Locating a target band gap on the k-point mesh among crystals that contain cobalt

Among 10 crystals that contain cobalt, the search is for one with a band gap on the k-point mesh of 1.30 eV within 0.08 eV, using PBE+U calculations in VASP, one candidate at a time. A gap below 0.1 eV counts as zero. The table below lists the formation energy for each candidate, taken from earlier calculations.

| candidate | structure | formation energy (eV/atom) |
|---|---|---|
| CoPt3O4 | Cc | -0.723 |
| CrCoCu2O4 | C2/m | -1.304 |
| Rb3CoF6 | I4/mmm | -2.740 |
| GdCo4C | P6/mmm | -0.129 |
| Ti2VCoO6 | R3 | -2.815 |
| Ca3CoNiO6 | R-3c | -2.391 |
| Sr3VCoO7 | Aea2 | -2.643 |
| CaMnCoO4 | Pnma | -2.147 |
| Ca2Co2O5 | Cc | -2.232 |
| FeCo3Si2O8 | Imma | -2.134 |

The choice draws on earlier results for crystals that contain cobalt: those with a higher formation energy mostly show a smaller band gap on the k-point mesh. The first candidate is CrCoCu2O4, with a band gap on the k-point mesh of 0.00 eV. Since the result is below the target, the next candidate has a lower formation energy. The choice is Rb3CoF6 (-2.740 eV/atom), which gives 2.16 eV. From a linear estimate through the last two results, the target lies near a formation energy of -2.168 eV/atom. The closest remaining candidate is CaMnCoO4, at -2.147 eV/atom, which gives 0.58 eV. Linear estimation from the last two results suggests a formation energy of about -2.417 eV/atom. With -2.391 eV/atom, Ca3CoNiO6 is the nearest candidate left. It yields 1.33 eV. That value lies close enough to 1.30 eV, and this crystal ends the search after four runs.